At which biaxial strain in the (110) plane does the maximum zone-centre phonon frequency without LO shift of TiAlIrRu (P4mm) reach 399.94 cm⁻¹, within 2.00 cm⁻¹? This section answers the question with r2SCAN calculations in GPAW. The runs can only be made at the following settings: 0, +1.2, +2.4 and +3.6 %.

At 0 %, the first run gives a value of 413.06 cm⁻¹.

The first run used a setting at one end of the range, and its value came out too high. Only settings on one side remain, so the next run uses +1.2 %. It gives 399.64 cm⁻¹.

This meets the tolerance, and the search finishes.

An interpolation between the runs places the exact value of 399.94 cm⁻¹ near +1.17 %.